**Tuning the lattice parameter c of WSiO5 (I4mm) by pressure**

WSiO5 (I4mm): which pressure gives a lattice parameter c of 8.39 Å, to within 0.01 Å? Calculations with PBE in VASP should answer this. Possible settings for the runs: 0, 1.5, 3 and 6 GPa only.

At 0 GPa the result is 8.61 Å. As the value is too high and pressure usually shortens the lattice parameters, the search moves to 1.5 GPa. This gives 8.55 Å.

A straight line through the last two runs reaches the target at about 5.5 GPa. Nearest available setting is 6 GPa, which gives 8.39 Å. This is close enough to 8.39 Å, so the search ends here, after three runs.